### Volume per atom of C (diamond) as a function of strain along [111] under uniaxial stress, and where it meets the target

We want to know at which strain along [111] under uniaxial stress the volume per atom of C (diamond) comes to 5.56 Å³, give or take 0.01 Å³. The calculations were done with MS0 in VASP 6.6.1. I should say that runs are possible at -2.4, -1.2, 0, +1.2 and +2.4 % and at nothing in between.

At 0 %, the first calculation gave 5.62 Å³. The value so far is too high. Since stretching a crystal usually gives it more volume, the next setting belongs on the side that corrects this, so I tried -1.2 %, which gives 5.56 Å³. That meets the target within the tolerance, so there was no need to go further. In all, the search used two runs.